The aim here is to find the pressure for which ZnGeN2 (P-6m2) has a density of 5.596 g/cm³, within 0.007 g/cm³, using vdW-DF-cx calculations in VASP 6.6.1. Runs are limited to 0, 0.5, 1 and 1.5 GPa, and no intermediate settings are available.

Starting at 0 GPa, we obtain 5.459 g/cm³. So far the value is too low. It is known that pressure raises the density. The search therefore moves to 1 GPa, which gives 5.548 g/cm³. The last two results define a straight line that meets the target at about 1.54 GPa. At 1.5 GPa, the nearest setting available, the value is 5.591 g/cm³. With this, the target of 5.596 g/cm³ is met within the tolerance, and the search stops here.